Goal: find the biaxial strain in the (001) plane at which YSc2InN4 (I-4m2) has a maximum zone-centre phonon frequency without LO shift of 522.06 cm⁻¹ (±1.00 cm⁻¹). All runs used PBEsol in the unnamed code. Runs are only available at -0.75, 0, +0.75 and +1.5 %.

The first run, at 0 %, gives 509.07 cm⁻¹. Too low. With one point the direction is unclear, so a second run at -0.75 % gives 506.57 cm⁻¹.

That made it worse, so the next run is at +0.75 % on the other side, giving 521.90 cm⁻¹. That is within the tolerance, so the search stops here.